### Matching a given effective hole mass among crystals of space group Imm2

This section searches 12 crystals of space group Imm2 for one whose effective hole mass is 1.75 mₑ, within 0.06 mₑ. Each candidate is calculated separately with PBE in VASP 6.6.1. The candidates and their band gaps, taken from earlier calculations, are as follows.

| candidate | band gap (eV) |
|---|---|
| SnPb4Te4Se | 0.448 |
| Al2GaAs2P | 1.481 |
| Al5Sb4As | 0.910 |
| B5SbP4 | 0.490 |
| Si3Ge3N8 | 2.103 |
| Al7As6P | 1.447 |
| Hf2SiGeO8 | 2.264 |
| Ga5SbP4 | 0.469 |
| BaHfAl2O6 | 3.896 |
| Al2Ga3Sb2As3 | 0.308 |
| Al5SbP4 | 0.576 |
| BaSi6N8 | 3.261 |

Among crystals of space group Imm2, earlier calculations indicate that those with a larger band gap generally also have a larger effective hole mass, and the selection was made on this basis.

The first candidate is Si3Ge3N8, with a calculated effective hole mass of 0.77 mₑ. The result lies below the target, so BaSi6N8, whose band gap is larger at 3.261 eV, is calculated next. It yields 1.75 mₑ. This crystal is therefore the one sought.